The task is to find the biaxial strain in the (001) plane at which SrBiO3 (P2_1/c) has a band gap of 1.078 eV, within 0.009 eV. The runs use HSE06@PBE in GPAW 26.7.0. The crystal structures were relaxed beforehand with another method, r2SCAN. Runs can be done only at 0, +1.5, +3 and +4.5 %.

Run one is made at 0 % and gives 1.146 eV.

At the outermost setting the value was already too high. The remaining settings therefore all lie on one side, and +1.5 % comes next, giving 1.074 eV.

This is within the tolerance, so the search ends here.